**Volume per atom of Al5GaSb4P2 (Cm) as a function of strain along [010] under uniaxial stress**

The aim is the strain along [010] under uniaxial stress at which Al5GaSb4P2 (Cm) has a volume per atom of 27.08 Å³, within 0.04 Å³. Runs with PET-OMat-S in UPET 0.3.1 are used to find it. The available settings are limited to 0, +1.5, +3 and +4.5 %.

The first run, at 0 %, gives 26.78 Å³.
It is known that stretching a crystal usually gives it more volume. The value so far being too low, +1.5 % was chosen next and gave 26.98 Å³.
The direction was correct, the step too short. A run at +4.5 % gives 27.33 Å³.
A straight line through the last two runs reaches the target at about +2.4 %. The nearest available setting, +3 %, gives 27.16 Å³.
Between the adjacent settings +1.5 % and +3 %, the result passes the target of 27.08 Å³. Both values miss the tolerance. The best available is +3 %, giving 27.16 Å³. Interpolating linearly, the target would be reached at about +2.3 %.

Below, each run appears in the order in which it was made.

| strain (%) | volume per atom (Å³) |
|---|---|
| 0 | 26.78 |
| 1.5 | 26.98 |
| 4.5 | 27.33 |
| 3 | 27.16 |